Dependence of the mean nearest-neighbour distance of W (bcc) on share of W replaced by Fe

For W (bcc), the share of W replaced by Fe yielding a mean nearest-neighbour distance of 2.423 Å to within 0.020 Å is sought. PBEsol calculations with VASP are used for this purpose. The accessible settings were limited to 0, 25, 50, 75 and 100 %, and no intermediate values were considered.

The search is started at 0 %, where 2.734 Å is obtained. The value from the first run at an extreme setting was found to be too high, which left settings on one side only. 25 % was taken next and gave 2.667 Å.

Since the target has not yet been reached, the setting is moved further in the same direction to 75 %, where 2.495 Å is obtained. From a straight line through the two most recent results, the target is expected at about 96 %. At 100 %, the nearest available setting, 2.413 Å is obtained. This result is within the tolerance, so the search was concluded.